Suppose we need the mean nearest-neighbour distance of PdPbS2 (Imma) to be 2.442 Å, to within 0.002 Å. At which pressure does that happen? Calculations with r2SCAN in VASP can tell us. For this question, the allowed settings are 0, 2, 4 and 8 GPa. A run at any other setting is not possible.

At 2 GPa, the first run comes out at 2.453 Å.

So far the value is too high. Since pressure usually brings the atoms closer together, the next setting should lie on the side this points to, so we try 4 GPa. It gives 2.446 Å.

We are moving the right way but have not arrived. A run further on, at 8 GPa, gives 2.437 Å.

At the end we have to accept that no setting fits. The target, 2.442 Å, falls between the results for the neighbouring settings 4 GPa and 8 GPa, and neither is within the tolerance. Closest is 4 GPa, at 2.446 Å. If we join the two results with a straight line, it crosses the target at about 5.8 GPa.